Target: an ionisation energy of 5.79 eV, within 0.09 eV. Candidates: 9 films that contain oxygen. Method: PBE in Quantum ESPRESSO, one candidate per run.

Values of mean nearest-neighbour distance for each candidate, from earlier calculations, are listed below.

```
candidate	crystal structure	film	mean nearest-neighbour distance (Å)
WO3(11-20)	P6/mmm	8.7 Å	1.92
LaAsO3(001)	P2_1/m	12.1 Å	1.95
NbVO5(100)	Pmn2_1	7.4 Å	1.74
V2Cd2O7(110)	C2/m	11.1 Å	1.82
SiCO4(010)	Cc	7.8 Å	1.41
SiO2(001)	P4_12_12	7.1 Å	1.59
YNbO4(001)	P2/c	8.0 Å	1.95
MgCdSn2O6(0001)	–	10 Å, Cd at the surface	2.05
ScZnInO4(11-20)	R3m	3.4 Å	1.98
```

For films that contain oxygen, earlier results indicate that a larger mean nearest-neighbour distance mostly goes with a lower ionisation energy. The next candidate is chosen on this basis. NbVO5(100) is calculated first and gives 7.00 eV. Too high. Moving to a larger mean nearest-neighbour distance, the next run is ScZnInO4(11-20) (mean nearest-neighbour distance 1.98 Å), with a result of 5.97 eV. A linear estimate from the last two results gives a mean nearest-neighbour distance of roughly 2.02 Å. The closest remaining candidate is MgCdSn2O6(0001) (2.05 Å), with a result of 5.79 eV. The crystal therefore matches the target, and no further candidates are needed.